For NbN (NiAs type), we search for the share of N replaced by C that brings the density to 8.34 g/cm³, within 0.03 g/cm³. Each run uses PBEsol in VASP. Only the settings 0, 33.3, 66.7, 83.3 and 100 % are available for a run, and the search stays within them.

A first run at 0 % returns 8.52 g/cm³. The search starts at the end of the available range, but the value there is too high. As a result, every remaining candidate lies on one side, and 33.3 % comes next. It yields 8.34 g/cm³. The result falls within the tolerance, which completes the search.